Adjusting thickness of a hydrogen-capped film with (110) faces to reach a set band gap for SiGe (zinc blende)

optB88-vdW calculations in SIESTA 5.4.2 are used to find at which thickness of a hydrogen-capped film with (110) faces the band gap of SiGe (zinc blende) equals 2.32 eV, within 0.05 eV. Before these calculations, all structures were relaxed with r2SCAN. Calculations can be carried out only at the following settings: 3.9, 5.9, 7.8 and 9.8 Å.

The first run, at 7.8 Å, gives 1.39 eV. To find the direction, a second run is made at 9.8 Å, because the first value is too low. The result is 1.22 eV. A run on the other side, at 5.9 Å, follows because the last step led away from the target. It gives 1.68 eV. Since the last step was too small, the next run goes further, to 3.9 Å, and gives 2.32 eV. That result lies within the tolerance, so the search stops here after four runs.